The density of ZnAlSbTe (R3m) should come to 4.724 g/cm³ (tolerance 0.005 g/cm³). The strain along [1-100] under uniaxial stress is varied, and each setting is calculated with PET-OMat-S in UPET 0.3.1. Calculations are limited to -2, -1, 0, +1 and +2 %.

Run 1, at 0 %, yields 4.745 g/cm³.

Stretching a crystal usually lowers its density. With the value too high, that points to +1 % as the next setting. Result: 4.721 g/cm³. Close enough to 4.724 g/cm³. Stopped after two runs.